Calculations with PET-OMat-S in UPET 0.3.1 are run on one candidate at a time to find which of 13 crystals of space group P2_1/c has a Debye temperature of 334.1 K, within 10.0 K. Before any calculation of the target property, the mean atomic mass of every candidate was already available, as listed below.

| candidate | mean atomic mass (u) |
|---|---|
| ZrO2 | 41.07 |
| TiO2 | 26.62 |
| HfVO4 | 48.90 |
| CrCoTe4 | 103.55 |
| BaPbS2 | 102.16 |
| CrSe2O6 | 33.99 |
| MnRhS4 | 47.68 |
| MgAs4 | 64.80 |
| CoPdGe2 | 77.65 |
| NiPtAs4 | 92.24 |
| HfO2 | 70.16 |
| PdIrGe2 | 110.97 |
| TaFeO4 | 50.13 |

Among crystals of space group P2_1/c, earlier results indicate that a higher mean atomic mass mostly goes with a lower Debye temperature, so the search was steered by the mean atomic mass of each candidate.

A first calculation, for PdIrGe2, returns 304.2 K. Being below the target, this calls for a lower mean atomic mass. The next candidate is therefore CrCoTe4, whose mean atomic mass of 103.55 u leads to 314.2 K. Drawing a straight line through the two most recent results places the target near a mean atomic mass of 88.78 u. The nearest remaining candidate is NiPtAs4 (92.24 u), which yields 337.6 K. That result matches the target of 334.1 K, so this crystal is the one that was sought.